This search looks for the strain along [100] under uniaxial stress that gives GaAl3As4 (Amm2) an electronic permittivity of 8.863, with a tolerance of 0.006. All runs use r2SCAN+D3(BJ)-ATM in the unnamed plane-wave code. The available settings are limited to -3, -1.5, 0 and +1.5 %.

At 0 %, the first result is 8.903. Since the value is too high and its trend unknown, the next run goes to -3 % and gives 8.851.

With the target between the values at -3 % and 0 %, the run at -1.5 % comes next and gives 8.867. This is within the tolerance. The search ends after three runs. Interpolation between the results gives about -1.88 % for exactly 8.863.